Using PBEsol in CP2K 2026.2, we calculate the mean nearest-neighbour distance of Ga3AsPN (P3m1) at several settings of the biaxial strain in the (11-20) plane, looking for the one that gives 2.156 Å within 0.002 Å. Runs are available at -2.4, -1.2, 0 and +1.2 % and at no other settings.

To begin, we try -1.2 %. The result is 2.173 Å. The result is too high, and stretching a crystal usually moves its atoms apart. Following that, we choose -2.4 % for the next run and obtain 2.157 Å. This lies within the tolerance, so we are done.